This part searches for a value of the biaxial strain in the (110) plane that brings the minimum direct gap of SiO2 (I-42d) to 6.93 eV. Results within 0.02 eV count as a match. The method is r2SCAN, and the program is GPAW 26.7.0. We were limited to runs at -4.5, -3, -1.5 and 0 %.

The first calculation is at -1.5 %. The result is 6.71 eV. The result is below the target. With only one run, the direction is not yet known. A second run at -3 % gives 6.82 eV.

A linear estimate from the last two runs puts the target near -4.5 %. The closest setting I can use is -4.5 %. The result there is 6.92 eV. This value is close enough to 6.93 eV. No further runs are needed.